The aim is to find, among 15 crystals of space group P-4m2, one with a maximum zone-centre phonon frequency without LO shift of 702 cm⁻¹ (tolerance 20 cm⁻¹). Each candidate is calculated in turn with PBEsol in VASP.

Each candidate's volume per atom, from earlier calculations:

```
candidate,volume per atom (Å³)
Al3InAs2N2,16.42
TaSnC2,15.11
HfSnO4,11.18
Cd3HgS4,24.98
B2AsN,9.45
AlBiSb2,35.39
Zn3HgS4,20.65
Ga4As3P,22.00
BSbN2,10.32
AlTlSb2,32.79
Be4Te3Se,20.76
Pt2NCl,15.02
RbTiCuN2,16.37
HfTiO4,10.24
Sn2NCl,21.04
```

Earlier results show that, for crystals of space group P-4m2, the maximum zone-centre phonon frequency without LO shift is mostly lower when the volume per atom is larger. This guides which candidate comes next.

We start with Ga4As3P, which gives 348 cm⁻¹.

Below the target, hence B2AsN next, whose volume per atom of 9.45 Å³ is smaller. Result: 836 cm⁻¹.

A straight line through the last two results puts the target at a volume per atom of about 12.90 Å³. Closest among those left is HfSnO4 (11.18 Å³), which gives 685 cm⁻¹.

That is within tolerance. This crystal is the one looked for, and the search ends.